Which pressure gives Ti3C2 (P6_3/mmc) a volume per atom of 12.01 Å³, within 0.02 Å³? Runs with GFN1-xTB in tblite are used to find it. Runs are available only at 0, 2, 4, 6 and 8 GPa.

The search starts at 0 GPa. The result is 12.27 Å³. So far the result is too high. Because pressure lowers the volume per atom, the search moved to 2 GPa. That run gave 12.13 Å³. A linear estimate from the last two runs puts the target near 3.7 GPa. The closest setting is 4 GPa, which gives 12.01 Å³. The search finished after three runs. The last result is within the tolerance.